This entry searches 11 crystals that contain molybdenum for a density of 7.3 g/cm³, allowing a deviation of 0.1 g/cm³. Each candidate is calculated separately with PET-OMat-S+D3(BJ) in UPET 0.3.1.

The mean atomic mass is already known for each candidate and is listed below:

| candidate | structure | mean atomic mass (u) |
|---|---|---|
| MoTeSe | P-3m1 | 100.8 |
| W2MoSe2S4 | Cm | 83.3 |
| Mo2Se3S | P3m1 | 76.8 |
| WMoSe3S | P2_1/m | 91.5 |
| MoSi2 | P6_422 | 50.7 |
| WMoTe2S2 | P3m1 | 99.9 |
| Na2MoSnO6 | R-3 | 35.7 |
| Mo3SeS5 | Cm | 58.6 |
| W3MoTe3Se4S | Pm | 114.9 |
| WMoS4 | Pmma | 68.0 |
| MoTeSe | P-6m2 | 100.8 |

The choice follows a trend seen in earlier results for crystals that contain molybdenum, in which a higher mean atomic mass mostly goes with a higher density.

The first candidate is W3MoTe3Se4S, for which the density comes out as 8.9 g/cm³. Being too high, this result points to a crystal with a lower mean atomic mass. The choice falls on W2MoSe2S4 (83.3 u), which yields 7.6 g/cm³. On a linear estimate from the two most recent results, the target corresponds to a mean atomic mass near 76.0 u. The closest remaining candidate is Mo2Se3S, at 76.8 u. Its result is 6.7 g/cm³. The search ends without a match. From the results so far and the rule that guided the search, the wanted crystal should have a mean atomic mass between 76.8 u and 83.3 u. None of the untried candidates falls in that range. The closest result was that of W2MoSe2S4, at 7.6 g/cm³.